For AlGaIn2O6 (P-6m2), at which pressure does the lattice parameter a come to 3.28 Å within 0.01 Å? This is settled by WC calculations in SIESTA 5.4.2. The set-up allows 0, 3, 6 and 9 GPa only, so any answer has to come from one of these.

First run at 9 GPa: 3.26 Å.

Because pressure usually shortens the lattice parameters, and the current value is too low, 3 GPa is the setting to try next. It gives 3.30 Å.

The last two runs, joined by a straight line, point to roughly 6.0 GPa. Running at 6 GPa, the nearest available, gives 3.28 Å.

This meets the target of 3.28 Å to within the tolerance, and the search ends.